Task: find the strain along [0001] under uniaxial stress at which the mean nearest-neighbour distance of Al2O3 (R3m) reaches 1.8764 Å, within 0.0010 Å. Calculations with PBEsol in VASP. Runs are available only at -2.4, -1.2, 0, +1.2 and +2.4 %.

Initial setting -1.2 %, result 1.8602 Å. Because stretching a crystal usually moves its atoms apart, a value that is too low calls for a step toward 0 %. Run at 0 %: 1.8681 Å. A line through the last two results gives about +1.3 %. Nearest setting is +1.2 %, result 1.8739 Å. Continue further, to +2.4 %: 1.8770 Å. This is within the tolerance around the target of 1.8764 Å, so the search ends here after four runs.